**Search for a target volume per atom among crystals of space group Cmmm that contain sulfur**

This section searches 10 crystals of space group Cmmm that contain sulfur for one whose volume per atom is 33.1 Å³, within 0.3 Å³. Each candidate is calculated separately with PET-OMat-S in UPET 0.3.1. Known values of the mean atomic mass for all candidates are given in the table.

| candidate | mean atomic mass (u) |
|---|---|
| Pb3Te2S | 151.48 |
| NbVS4 | 45.35 |
| VSnS4 | 49.65 |
| W2MoS6O3 | 58.67 |
| Sn4SeS3 | 81.25 |
| MoSnS4 | 57.15 |
| MnCrS4 | 39.20 |
| TiRuS4 | 46.20 |
| TiCrS4 | 38.02 |
| ZrMoS4 | 52.57 |

Among crystals of space group Cmmm that contain sulfur, earlier calculations indicate that those with a higher mean atomic mass generally also have a larger volume per atom, and the selection was made on this basis. The first candidate is Sn4SeS3, with a calculated volume per atom of 25.7 Å³. The value falls short of the target. The next candidate therefore has a higher mean atomic mass: Pb3Te2S, at 151.48 u, which gives 32.9 Å³. Its value lies within the tolerance, and it is thus the crystal sought.